# Matching a wanted mean nearest-neighbour distance within crystals of space group Cm

The goal is a crystal with a mean nearest-neighbour distance of 2.260 Å. A deviation of up to 0.030 Å is accepted. There are 8 crystals of space group Cm to choose from. We calculate them one by one with r2SCAN in the unnamed code.

For all candidates, the mean atomic mass is known in advance. It is given below.

\begin{tabular}{lr}
\hline
candidate & mean atomic mass (u) \\
\hline
NbAl2SbO8 & 33 \\
LuY3O6 & 54 \\
MgZnCd4Te6 & 109 \\
Al3Ga2InAsP5 & 47 \\
AlGa3Sb2As2 & 79 \\
Hf3W3C5 & 104 \\
ZnCdTe2 & 108 \\
Ti2RuWO8 & 42 \\
\hline
\end{tabular}

Earlier results for crystals of space group Cm show that those with a higher mean atomic mass mostly have a larger mean nearest-neighbour distance. This guides the choice of candidate.

The first candidate is MgZnCd4Te6. Its mean nearest-neighbour distance comes out at 2.768 Å. Too high. The next candidate should have a lower mean atomic mass. LuY3O6, at 54 u, gives 2.243 Å. This meets the target of 2.260 Å, so the search ends here.